### Shear strain between [100] and [001] as a handle on the mean nearest-neighbour distance of ZrTi2C3 (Immm)

For ZrTi2C3 (Immm), the task is to tune the shear strain between [100] and [001] until the mean nearest-neighbour distance is 2.154 Å to within 0.002 Å. The calculations were done with PBEsol in VASP 6.6.1. Keep in mind that runs are only possible at 0, +1.2, +2.4 and +3.6 %, so the answer has to be one of those settings.

I started at 0 % and got 2.178 Å. Since the first run used an extreme setting and its value was too high, the search can only move one way from there. The next run, with +2.4 %, gave 2.155 Å. That's within the tolerance, so the search is done.